The aim is to identify, from 9 crystals that contain zirconium, a crystal whose formation energy equals -2.66 eV/atom with a tolerance of 0.10 eV/atom. Candidates are calculated one after another with r2SCAN in the unnamed code.

The mean atomic mass, already known for every candidate, is listed below.

```
candidate          mean atomic mass (u)
Sr3ZrRuO7 (I4mm)                     47
ZrHfZn2O6 (Fm-3m)                    50
SrZrAg2Te4 (Cmm2)                   113
Zr3WN4 (Pm-3m)                       64
ZrHfO4 (P2_1/c)                      56
ZrVO4 (Pc)                           34
Zr2AlN (R-3m)                        56
ZrTaC2 (P-6)                         74
ZrHfO4 (Cmmm)                        56
```

Previous results for crystals that contain zirconium reveal a positive correlation: those with a higher mean atomic mass mostly exhibit a higher formation energy. This informs the order of evaluation.

The search starts with Zr2AlN, yielding -1.16 eV/atom. As this exceeds the target, a crystal with a lower mean atomic mass is chosen next: ZrVO4, with 34 u, which gives -3.15 eV/atom. The last two results, joined by a straight line, point to a mean atomic mass of about 39 u. Among the candidates left, Sr3ZrRuO7 is nearest, with 47 u, and gives -2.82 eV/atom. With the value too low, a higher mean atomic mass is sought, and ZrHfZn2O6 (50 u) is selected. It returns -2.10 eV/atom. On the basis of the results obtained and the rule guiding the search, the sought crystal is expected to have a mean atomic mass between 47 u and 50 u. None of the remaining untested candidates falls within this interval, and the search therefore ends without a match after four runs. The closest result was obtained for Sr3ZrRuO7, at -2.82 eV/atom.